We're searching for the strain along [0001] under uniaxial stress that gives SiC (P6_3mc) a density of 3.265 g/cm³, plus or minus 0.004 g/cm³, by running EDIP in LAMMPS at several settings. Runs exist for -4.5, -3, -1.5 and 0 %. Those are the only settings we can pick from.

The first run, at -1.5 %, gives 3.237 g/cm³. The value so far is too low. We know that stretching a crystal usually lowers its density, so the next setting should lie on the side that corrects this. That points to -3 %, which gives 3.265 g/cm³. That meets the target of 3.265 g/cm³ within the tolerance. The search took two runs in total.